Runs with rVV10 in the unnamed plane-wave code are used to locate the number of layers at which the mean nearest-neighbour distance of GeSnS2 (Pmc2_1) equals 2.512 Å, within 0.001 Å. The calculations can be done at 1, 2, 3 and 5 layers and at no other settings.

At 5 layers the first run gives 2.540 Å. The starting setting was the end of the available range, and its value was too high. The search can move in one direction only. Next: 3 layers, giving 2.534 Å.

The step was in the right direction but fell short. At 1 layer the result is 2.512 Å. The target was 2.512 Å, and this result is within tolerance. Done.

Runs, in chronological order:

```
layers  mean nearest-neighbour distance (Å)
5                                     2.540
3                                     2.534
1                                     2.512
```